The question is which pressure brings the volume per atom of FeSi (P2_13) to 10.8 Å³, within 0.1 Å³. Runs with r2SCAN in GPAW 26.7.0 are used to find it. Each calculation must use one of the settings 0, 4, 8 and 12 GPa. Settings outside this list are not available.

The search begins at 12 GPa, which gives 10.3 Å³. The value obtained so far was too low. It is known that pressure lowers the volume per atom. The next run therefore used 4 GPa, on the side this points to. It gave 10.6 Å³.

A linear estimate puts the target at roughly −1.3 GPa. The nearest setting, 0 GPa, gives 10.8 Å³. The result meets the target of 10.8 Å³ within the tolerance. No further run is needed, and the search ends after three runs.